Which share of I replaced by Br gives NaI (rock salt) the wanted transverse speed of sound

We search for the share of I replaced by Br that brings the transverse speed of sound of NaI (rock salt) to 1.687 km/s, with a tolerance of 0.020 km/s. Each run uses PET-OMAD-S in UPET. Only the settings 0, 25, 50, 75 and 100 % are available for runs.

A first run at 25 % returns 1.608 km/s.

Too low, but a single point does not tell the direction. The second run, at 50 %, gives 1.697 km/s.

This meets the target of 1.687 km/s within the tolerance, and the search stops.